Which of the 10 films that contain scandium has an ionisation energy of 6.938 eV, to within 0.100 eV? Calculations with LDA in VASP 6.6.1 answer this, taking one candidate at a time. The table lists the band gap of each candidate as obtained in earlier calculations.

```
candidate         crystal structure                    film  band gap (eV)
YScAlN3(11-20)                 P3m1                   9.5 Å           0.84
Sc3Ga2N5(100)                  C2/m                  10.4 Å           0.83
ScGaN2(11-20)                  R-3m                   9.3 Å           1.12
Sc2GeTe2Se2(100)               Imm2                   8.3 Å           0.34
Sc2InN3(11-20)                 P3m1                   3.4 Å           1.43
Sc3AlInN5(110)                 I4mm                   6.6 Å           1.07
LaYSc2O6(010)                    Cm                   5.1 Å           2.71
Na2YScF8(11-20)                   –  8 Å, Sc at the surface           6.42
Sc2Si2O7(110)                  C2/m                   5.0 Å           3.66
ScInO3(11-20)                   R-3                  10.7 Å           2.36
```

Rule from earlier results, limited to films that contain scandium: a larger band gap mostly goes with a higher ionisation energy. This rule guides the choice. Starting with Sc2GeTe2Se2(100), the calculated ionisation energy is 4.677 eV. Since the value lies below the target, ScInO3(11-20) is chosen for its larger band gap of 2.36 eV. It yields 6.898 eV. With this result the crystal matches the target of 6.938 eV within the tolerance, and the search stops.